Goal for Ta5NbN3 (Cm): find the biaxial strain in the (001) plane at which its density reaches 14.231 g/cm³, within 0.020 g/cm³. We calculate this with MACE-MPA-0 in MACE 0.3.16. The available settings are limited to -1, 0, +1 and +2 %, and the answer must be sought among these.

Run 1 at 0 % gives 14.097 g/cm³. With the value too low and knowing that stretching a crystal usually lowers its density, we step over to -1 %. That run gives 14.219 g/cm³. This falls within the tolerance of the target, and the search ends after two runs.